Our aim was to locate the biaxial strain in the (0001) plane at which Ga3In4As5P2 (R3m) has a volume per atom of 25.965 Å³, allowing a deviation of 0.090 Å³, and we did this through a series of PBE calculations in VASP 6.6.1. The calculations could only be carried out at -2.4, -1.2, 0, +1.2 and +2.4 %, so the answer has to be read from these settings.

Our starting point was 0 %, where the calculation gave 26.235 Å³. Since stretching a crystal usually gives it more volume, and the value found so far was too high, the search shifted to -2.4 %, where the result was 25.306 Å³. A straight line through the last two runs reaches the target at about -0.7 %. The nearest available setting is -1.2 %, and the run there gave 25.769 Å³. The settings -1.2 % and 0 % are neighbours, and the target of 25.965 Å³ lies between their results, yet both miss it by more than the tolerance allows. The closest result came from -1.2 %, at 25.769 Å³, and a linear interpolation suggests the target would be reached at about -0.7 %.